**Locating a wanted effective hole mass among crystals of space group Fm-3m**

Among 9 crystals of space group Fm-3m, the search is for a crystal with an effective hole mass of 1.237 mₑ, within 0.040 mₑ, and the candidates are taken one by one and calculated with r2SCAN using VASP. The minimum direct gap of each candidate, known from earlier calculations, is listed in the following table.

| candidate | minimum direct gap (eV) |
|---|---|
| WPb3O6 | 0.770 |
| K3InF6 | 6.280 |
| K2AgSbBr6 | 2.201 |
| Li2AgSbBr6 | 2.199 |
| La2ScAlSe6 | 1.122 |
| BaSrHf2O6 | 4.254 |
| Na2AgSbBr6 | 2.199 |
| LaScAl2O6 | 2.138 |
| Ba2BiAsO6 | 3.039 |

Among crystals of space group Fm-3m, a larger minimum direct gap has mostly gone together with a larger effective hole mass in earlier results, which provides a guide for the search.

The first crystal calculated is LaScAl2O6, which gives 0.735 mₑ.

With the value too low, the next choice is Ba2BiAsO6, which has a larger minimum direct gap of 3.039 eV and gives 0.721 mₑ.

With Ba2BiAsO6, the result moves away from the target rather than towards it, indicating that the minimum direct gap is not the whole story. The search continues with the remaining candidates. Because the value is below the target, BaSrHf2O6 is tried next, since its minimum direct gap of 4.254 eV is larger. It returns 1.221 mₑ.

With this result, the crystal in question is identified as the one that was sought, after three runs in total.